From 9 crystals of three elements, a crystal is to be identified whose effective hole mass is 0.88 mₑ, within 0.09 mₑ. The effective hole mass is obtained one candidate at a time from PBE calculations in VASP.

Earlier calculations give the following values of band gap for the candidates.

```json
[
  {"candidate": "ZrTiO4 (P-42_1m)", "band gap (eV)": 2.3},
  {"candidate": "HgPb3S4 (R-3m)", "band gap (eV)": 0.7},
  {"candidate": "Al4SiO8 (C2/m)", "band gap (eV)": 4.5},
  {"candidate": "AlGa2As3 (C222_1)", "band gap (eV)": 0.7},
  {"candidate": "HfSi2C3 (P6_3mc)", "band gap (eV)": 1.0},
  {"candidate": "Cd4TeS3 (P-43m)", "band gap (eV)": 0.7},
  {"candidate": "Y6AlN7 (C2/m)", "band gap (eV)": 0.4},
  {"candidate": "NaTaS3 (R3c)", "band gap (eV)": 1.1},
  {"candidate": "PbTiO3 (P4mm)", "band gap (eV)": 1.9}
]
```

The choice is guided by earlier results for crystals of three elements: where the band gap is larger, the effective hole mass is mostly larger as well. For HgPb3S4, the first candidate, the calculation gives 0.61 mₑ. To raise the result, the search moves to a larger band gap: HfSi2C3, with 1.0 eV, gives 0.51 mₑ. For HfSi2C3, the result moved in the wrong direction, which shows that the band gap is not the sole guide. The search is continued. Since the value is too low, a candidate with a larger band gap is chosen, namely NaTaS3 (1.1 eV). The calculation gives 0.92 mₑ. This crystal therefore satisfies the condition, and the search ends after three runs.